For ZrHfSiGeO8 (I-4m2), which strain along [110] under uniaxial stress gives a uniaxial stress of -4.2 GPa? Within 0.4 GPa is close enough. Calculations with PET-OMat-S in UPET 0.3.1 will tell. We can only run the calculations at -3, -1.5, +1.5 and +3 %.

Run one, at -1.5 %, returns -2.1 GPa. So far the value is too high. Since more stretching needs more tensile stress, the search moves to -3 %. The result is -4.2 GPa. That lies within the tolerance. The search is complete after two runs.